Here we search for the biaxial strain in the (010) plane that brings the density of ZnPdPb8 (C222) to 10.961 g/cm³ within 0.009 g/cm³, using PBEsol in VASP. Only 0, +0.8, +1.6 and +2.4 % can be chosen as settings for a run.

We start at 0 % and obtain 11.091 g/cm³.

The current value is too high, and since stretching a crystal usually lowers its density, we choose +1.6 % for the next run. It yields 10.965 g/cm³.

This is close enough to 10.961 g/cm³, so the search is complete after two runs.